**Finding the thickness of a film with (110) faces that gives InAs (zinc blende) a set electron affinity**

Task: find the thickness of a film with (110) faces at which the electron affinity of InAs (zinc blende) reaches 4.4 eV within 0.1 eV, using r2SCAN calculations in GPAW 26.7.0. The search is restricted to the settings 4.3, 8.6, 12.9 and 17.2 Å.

At 12.9 Å: 4.2 eV. This is too low. To find the direction, a second run at 4.3 Å gives 3.5 eV. The last step led away from the target. The other side, at 17.2 Å, gives 4.4 eV. This meets the target: 17.2 Å gives 4.4 eV, after three runs.